Question: which of 8 crystals of space group I4/mmm that contain bromine has an effective electron mass of 0.328 mₑ, within 0.005 mₑ? The effective electron mass is calculated with PBE in Quantum ESPRESSO, one candidate at a time.

For each candidate, the minimum direct gap from earlier calculations is as follows.

| candidate | minimum direct gap (eV) |
|---|---|
| Na5Br4Cl | 4.2 |
| Mg4CBr4 | 0.9 |
| Li5Br4Cl | 5.1 |
| Cs2SnI4Br2 | 0.4 |
| K5Br4Cl | 4.4 |
| Ca3Br4F2 | 4.1 |
| Cd3Br4F2 | 1.7 |
| Na4BrCl3 | 4.7 |

For crystals of space group I4/mmm that contain bromine, earlier results indicate that the effective electron mass is mostly larger when the minimum direct gap is larger. This is used to select candidates.

Run 1: K5Br4Cl, effective electron mass 0.401 mₑ. This is too high, so a crystal with a smaller minimum direct gap is next: Na5Br4Cl, with a minimum direct gap of 4.2 eV. It gives 0.338 mₑ. The value is above the target. The next candidate, Ca3Br4F2, has a smaller minimum direct gap (4.1 eV) and gives 0.600 mₑ. The rule fails for Ca3Br4F2, whose result is further from the target. The minimum direct gap is not all that counts. Since the result exceeds the target, the search turns to Cs2SnI4Br2, whose minimum direct gap is smaller, at 0.4 eV. Its result is 0.329 mₑ. Cs2SnI4Br2 gives 0.329 mₑ and so meets the target.